Searching crystals that contain sulfur for a wanted band gap

Here it is shown how one of 16 crystals that contain sulfur can be found with a band gap within 0.1 eV of 1.3 eV. Each calculation is made with GLLB-SC in GPAW 26.7.0 and covers a single candidate. The crystal structures used here had been relaxed beforehand with a different method, PBEsol. Before the search is started, the mean atomic mass is known for every candidate, as shown below.

| candidate | structure | mean atomic mass (u) |
|---|---|---|
| ZnCd5S6 | R3 | 68.3 |
| Y2MoGeS8 | I-4m2 | 50.2 |
| Pb6Te3Se2S | P3m1 | 151.3 |
| Hf3TiS8 | I-42m | 70.0 |
| HgPb5Te5S | Cm | 158.9 |
| ZnPb5SeS5 | P2 | 111.7 |
| ZnCu2SiS4 | Pmn2_1 | 43.6 |
| CaZn2SeS2 | Imm2 | 52.3 |
| MgSc2S4 | spinel | 34.6 |
| Ge2SeS | Cm | 64.1 |
| Cs2HfS3 | P2_1/m | 90.1 |
| BeHgS2 | P-4m2 | 68.4 |
| Tl3AsSe2S | Cm | 125.4 |
| Zn5CdTeSeS4 | Cm | 64.5 |
| GaCuSeS | Cc | 61.1 |
| BaCSIN | P2_1/m | 64.5 |

For crystals that contain sulfur, the mean atomic mass and the band gap have mostly moved in opposite directions in earlier results: a higher mean atomic mass went with a smaller band gap. The next candidate is chosen on this basis. The search is started with Cs2HfS3. Its band gap comes out as 3.1 eV. This result is too high, so a crystal with a higher mean atomic mass is chosen next: Pb6Te3Se2S, whose mean atomic mass is 151.3 u. It gives 1.2 eV. The target, 1.3 eV, is met within the tolerance, so the search ends with this crystal after two runs.